Identifying a crystal with a specified effective electron mass among crystals of two elements

We looked for an effective electron mass of 0.471 mₑ, within 0.020 mₑ, among 12 crystals of two elements. One candidate at a time was calculated with r2SCAN in the unnamed plane-wave code. For each candidate, the minimum direct gap has been calculated previously. The values are collected below.

```
candidate,structure,minimum direct gap (eV)
RuS2,Pa-3,1.150
ZnSe,zinc blende,1.868
CaSe2,I4/mmm,0.926
Na3Sb,P6_3/mmc,0.983
SnO2,P4_2/nmc,1.832
BaO2,I4/mmm,2.693
GeO2,Pbcn,2.813
TiO2,I4_1/amd,2.865
MgTe,NiAs type,2.730
GeSe2,I-42d,2.237
SnO2,C222_1,2.833
SiO2,Imma,6.176
```

The search is guided by a trend seen in earlier results for crystals of two elements. In these, a larger minimum direct gap is mostly accompanied by a larger effective electron mass. The first calculation, for MgTe, gave 0.295 mₑ. The last result fell short of the target. We therefore moved to a larger minimum direct gap and calculated TiO2 (2.865 eV), obtaining 0.626 mₑ. The last result exceeded the target. We therefore moved to a smaller minimum direct gap and calculated GeO2 (2.813 eV), obtaining 0.245 mₑ. The value was too low. The next candidate, SnO2 (C222_1), has a larger minimum direct gap of 2.833 eV, and it gave 0.459 mₑ. It is therefore the crystal that was looked for. The search required four runs.